# Screening crystals that contain tantalum for a target Debye temperature

Which of these 9 crystals that contain tantalum has a Debye temperature of 633 K, within 10 K? The Debye temperature is calculated with PBEsol in VASP 6.6.1, one candidate at a time. Earlier calculations already give the mean nearest-neighbour distance for every candidate, as listed here.

| candidate | structure | mean nearest-neighbour distance (Å) |
|---|---|---|
| TaB | rock salt | 2.2817 |
| TaCoW2 | F-43m | 2.6879 |
| Ta2SiGe | Pmm2 | 2.6720 |
| Zr2TaNbN4 | P-6m2 | 2.2128 |
| TaAl2 | P6/mmm | 2.6427 |
| YTaSi2O8 | I-4 | 1.7409 |
| TaSi3C4 | P3m1 | 1.9169 |
| TaSbO5 | Cmcm | 1.8962 |
| HfTaN2 | P-3m1 | 2.2372 |

For crystals that contain tantalum, earlier results point to a simple pattern: the mean nearest-neighbour distance and the Debye temperature tend to move in opposite directions. A larger mean nearest-neighbour distance mostly means a lower Debye temperature, and the choice follows from that.

Starting with TaCoW2, the calculation gives 324 K.

Too low. Moving to a smaller mean nearest-neighbour distance, the next choice is TaSi3C4 (1.9169 Å), which yields 667 K.

Since the result is above the target, a crystal with a larger mean nearest-neighbour distance comes next. Zr2TaNbN4, at 2.2128 Å, gives 630 K.

So this is the crystal in question, and the search stops after three runs.